The density of states near the Fermi level of AuSn (NiAs type) depends on the share of Sn replaced by Ti. We look for the setting that gives 0.432 states/eV per atom, within 0.010 states/eV per atom. Each run uses TPSS in VASP. Before these calculations we relax all structures with r2SCAN. Our data set gives results at 0, 6.25, 12.5 and 25 % only.

At 0 % the calculation gives 0.345 states/eV per atom. With the first run placed at the extreme end of the range and its result too low, the search could only move in one direction. 12.5 % was therefore tried next, giving 0.536 states/eV per atom. We draw a straight line through the last two results. It hits the target near 5.7 %. We run at 6.25 %, the closest setting, and get 0.434 states/eV per atom. The result is within the tolerance, so no further run is needed.